For AlAg (Cmmm) we are looking for the pressure that gives a lattice parameter b of 4.773 Å, with a tolerance of 0.009 Å. The calculations use LDA in SIESTA. The list of possible settings is short: 0, 2.5, 5 and 10 GPa. Nothing outside that list can be run.

A first run at 0 GPa gives 4.941 Å. Here the physics tells us where to go: pressure usually shortens the lattice parameters. Our value is too high, so we step to 5 GPa and get 4.849 Å. A straight line through the two most recent points crosses the target at about 9.1 GPa. Running at the nearest setting, 10 GPa, gives 4.767 Å. Close enough, so no further runs are needed.

Laid out in order, the runs look like this.

| pressure (GPa) | b (Å) |
|---|---|
| 0 | 4.941 |
| 5 | 4.849 |
| 10 | 4.767 |